### Mean nearest-neighbour distance search among crystals of three elements

Search among 12 crystals of three elements for a mean nearest-neighbour distance of 2.16 Å (tolerance 0.02 Å). Each candidate run separately, PET-OMat-S in UPET. Candidates with their known mean atomic mass:

| candidate | structure | mean atomic mass (u) |
|---|---|---|
| Ti4Co7Ge6 | Im-3m | 61 |
| HfSnS4 | Pc | 71 |
| FeNi3B2 | Fmm2 | 42 |
| MgZnO2 | P4/mmm | 30 |
| La2In8Co | P4/mmm | 114 |
| Zn6TeSe5 | P3m1 | 76 |
| InCuPd2 | P3m1 | 98 |
| RbAlO2 | Fd-3m | 36 |
| Al3As2P | Cm | 44 |
| Mn6SnBi | P-6m2 | 82 |
| ZnGeN2 | R-3m | 42 |
| LiNi3C | Pm-3m | 39 |

Guide for the search: in earlier results for crystals of three elements, mean nearest-neighbour distance mostly rises with mean atomic mass, a higher mean atomic mass going with a larger mean nearest-neighbour distance.

First candidate: HfSnS4. Mean nearest-neighbour distance: 2.56 Å.

Too high, so the search moves to a lower mean atomic mass. RbAlO2, with 36 u, gives 2.16 Å.

That meets the target of 2.16 Å, so this crystal is the one looked for. Stopped after two runs.